For Si5Sn3 (R3m), the mean nearest-neighbour distance depends on biaxial strain in the (0001) plane. Which value gives 2.5467 Å, within 0.0030 Å? PET-OMat-S calculations in UPET decide. Only a limited set of settings is available. It consists of -2, -1, 0, +1 and +2 %.

At -1 %, the first run gives 2.5068 Å. Here the result is too low. It is known that stretching a crystal usually moves its atoms apart. Following this, we try 0 %. It yields 2.5194 Å. Next comes a linear estimate. The last two runs point to about +2.2 %. At +2 %, the closest setting, the result is 2.5452 Å. The result matches 2.5467 Å within the tolerance. We stop here.

Below, the same runs are shown as a table, from first to last.

```json
[
  {"strain (%)": -1, "mean nearest-neighbour distance (Å)": 2.5068},
  {"strain (%)": 0, "mean nearest-neighbour distance (Å)": 2.5194},
  {"strain (%)": 2, "mean nearest-neighbour distance (Å)": 2.5452}
]
```